Using UPET 0.3.1 with PET-OMat-S, I went through 9 crystals that contain scandium one at a time to find one with a shear modulus of 80.0 GPa, within 4.0 GPa.

We already have the mean nearest-neighbour distance for all candidates from earlier calculations:

| candidate | structure | mean nearest-neighbour distance (Å) |
|---|---|---|
| ScIn3C3 | P-6m2 | 2.1726 |
| ScVSi2 | Pmc2_1 | 2.4890 |
| ScTaPd2Si2 | R3m | 2.5629 |
| Sc2GaInN4 | Cmmm | 2.2098 |
| ScTiN2 | P4mm | 2.1416 |
| ScCo | CsCl type | 2.7027 |
| Sc3AlN4 | R-3m | 2.1948 |
| RbMg4ScAs4 | P2/m | 2.7121 |
| Sc7InN8 | C2/m | 2.2403 |

Earlier results for crystals that contain scandium show that those with a larger mean nearest-neighbour distance mostly have a lower shear modulus. That guides which candidate to try. First candidate: ScTiN2. Its shear modulus comes out at 160.4 GPa. Too high. Going to a larger mean nearest-neighbour distance, I picked ScVSi2 (2.4890 Å), which gives 82.2 GPa. That is the one. Finished after two runs.